Calculations with SevenNet-0 in SevenNet 0.13.0 are used to search 10 point defects in crystals that contain cadmium for one whose substitution energy comes to 4.21 eV, allowing a deviation of 0.20 eV, with one candidate calculated at a time. For each of the candidates, the distance to the site's neighbours is known from previous calculations, as summarised in the table that follows.

| candidate | crystal structure | defect | mean distance to neighbours (Å) |
|---|---|---|---|
| Zn3CdSeS3 | P3m1 | Al-doped, +3% biaxial strain in the (0001) plane, cell of 32 atoms | 2.3235 |
| AlInCdO4 | R3m | Sn-doped, +1.5% biaxial strain in the (0001) plane, cell of 28 atoms | 2.1374 |
| ZnCdO2 | P3m1 | N-doped, cell of 32 atoms | 2.0277 |
| Zn2Cd3HgS6 | Cm | In-doped, cell of 36 atoms | 2.5086 |
| Cd2HgTe3 | Pm | Zn-doped, cell of 24 atoms | 2.7209 |
| CdAl2O4 | spinel | In-doped, cell of 28 atoms | 2.1033 |
| CdO | rock salt | As-doped, cell of 32 atoms | 2.5715 |
| CdSnO3 | Pnma | Ga-doped, cell of 40 atoms | 2.4995 |
| Cd3TeSeS | P3m1 | I-doped, cell of 24 atoms | 3.0257 |
| MgZn2CdO4 | P3m1 | N-doped, cell of 32 atoms | 1.9821 |

Previous results for point defects in crystals that contain cadmium suggest an opposing trend: where the distance to the site's neighbours is larger, the substitution energy is mostly lower, and the search draws on this.

For the first candidate, Zn-doped Cd2HgTe3, the result is 0.05 eV. The result lies below the target, so the next candidate should have a smaller distance to the site's neighbours. This is N-doped ZnCdO2, whose distance to the site's neighbours is 2.0277 Å, and it yields 4.28 eV. This crystal thus meets the target of 4.21 eV, which concludes the search.